Among 10 crystals of space group Pm, the one with a band gap of 1.02 eV, within 0.03 eV, is sought. Candidates are calculated one after another with HSE06@PBE, using GPAW. These calculations used structures relaxed in advance with r2SCAN+D3(BJ). For each candidate, the mean atomic mass is known in advance. The values are:

```
candidate       mean atomic mass (u)
Hf2Se3S                       104.33
ZrPtSe2S2                      84.73
W3MoTe4S4                     107.18
Al5Ga3Te3Se3S2                 64.24
W3MoTe2Se2S4                   99.07
Mo4Te6SeS                     105.04
Sb4Te3Se3                     110.68
W3MoTe2Se3S3                  102.98
W4Se3S5                        94.38
Bi4S4ICl3                      99.78
```

Among crystals of space group Pm, earlier calculations indicate that those with a higher mean atomic mass generally have a smaller band gap, and the selection was made on this basis. Starting with W3MoTe4S4, the calculated value is 0.91 eV. This result is too low, so a crystal with a lower mean atomic mass is taken next: Mo4Te6SeS, with 105.04 u. It gives 0.91 eV. Since the result is too low, W3MoTe2Se3S3 is chosen next for its lower mean atomic mass of 102.98 u. Its calculated value is 1.00 eV. Its value lies within the tolerance, and it is thus the crystal sought.